### Search for the share of Ni replaced by Pd that gives FeCo2Ni5 (Pm) the wanted density

Using MACE 0.3.16 with MACE-MPA-0, a series of runs for FeCo2Ni5 (Pm) was made to locate the share of Ni replaced by Pd that gives a density of 9.446 g/cm³ to within 0.080 g/cm³. At 0, 40, 60, 80 and 100 %, and at no other setting, runs could be performed.

At 0 %, the initial value is 8.757 g/cm³.

The first run was made at one end of the available range, and its result was too low. Only settings on one side of it therefore remain, and the next run uses 60 %, which gives 9.749 g/cm³.

The linear estimate based on the last two runs is about 42 %. Running at the nearest available setting, 40 %, yields 9.403 g/cm³.

This lies within the tolerance, so the search ends here.